### Exercise: screening carbon-doped crystals that contain nitrogen for a chosen maximum gap near the Fermi level

The task is to find, among 9 carbon-doped crystals that contain nitrogen, a crystal whose maximum gap near the Fermi level is 0.206 eV within 0.040 eV. I run PBEsol in GPAW for one candidate after another.

For each candidate, the distance to the site's neighbours is known from earlier work, and I collect the values in the following table.

| candidate | crystal structure | defect | mean distance to neighbours (Å) |
|---|---|---|---|
| Al3NO3 | R-3m | C-doped, cell of 28 atoms | 1.967 |
| Si3Ge3N8 | Cc | C-doped, cell of 28 atoms | 1.863 |
| ScInN2 | P4/mmm | C-doped, cell of 32 atoms | 2.283 |
| Si3N4 | I-43d | C-doped, cell of 28 atoms | 1.825 |
| AlN | rock salt | C-doped, cell of 32 atoms | 2.032 |
| Zr3Si3N8 | R3 | C-doped, cell of 28 atoms | 2.125 |
| Si2GeN4 | R3m | C-doped, cell of 28 atoms | 1.930 |
| SiGe5N8 | Pm | C-doped, cell of 28 atoms | 1.891 |
| Ge3N4 | Fd-3m | C-doped, cell of 28 atoms | 1.993 |

For carbon-doped crystals that contain nitrogen, a larger distance to the site's neighbours has mostly gone with a smaller maximum gap near the Fermi level in earlier results, and this guides my choice.

For C-doped Ge3N4, the first candidate, I get a maximum gap near the Fermi level of 1.340 eV. This is too high, so I take a crystal with a larger distance to the site's neighbours next: C-doped Zr3Si3N8, whose distance to the site's neighbours is 2.125 Å. It gives 1.307 eV. Too high. The next candidate should have a larger distance to the site's neighbours, so I pick C-doped ScInN2 (2.283 Å), which gives 0.212 eV. That fits 0.206 eV within the tolerance, and the search ends after three runs.